### A crystal with a set elastic constant C12, sought among crystals that contain boron

The 15 candidates are crystals that contain boron, and the aim is an elastic constant C12 of 48.0 GPa within 5.0 GPa. Calculations use PET-OMat-S in UPET, one candidate per run. Known formation energy of the candidates, from previous calculations:

```
candidate   structure  formation energy (eV/atom)
GaB3P4          P-43m                     -0.2061
Li3Hf2Ir3B        R3m                     -0.4601
B5SbAs3P          R3m                      0.0598
Li3Ti2Ir3B        R3m                     -0.3720
AlGa2BN4        P-42m                     -0.7305
CaZrNi6B         P4mm                     -0.3084
GaB2Sb2As        P3m1                      0.3350
Fe5GeB2        I4/mcm                     -0.2382
Ta6Si2B         P-62m                     -0.5009
Al2BSbAs2        P3m1                      0.0826
AlBBiAs           R3m                      0.1943
Li3Nb2Ir3B        R3m                     -0.1747
AlB2PN2          P3m1                     -0.6318
ScNi3B2        P6/mmm                     -0.4994
MgFe2B2        I4/mmm                     -0.1719
```

The choice was guided by earlier results for crystals that contain boron: where the formation energy is higher, the elastic constant C12 is mostly lower.

First candidate: Al2BSbAs2. Result: 41.9 GPa. Since the last value falls short of the target, a candidate with a lower formation energy is chosen. B5SbAs3P (0.0598 eV/atom) gives 51.5 GPa. With 51.5 GPa, B5SbAs3P meets the target. This took two runs.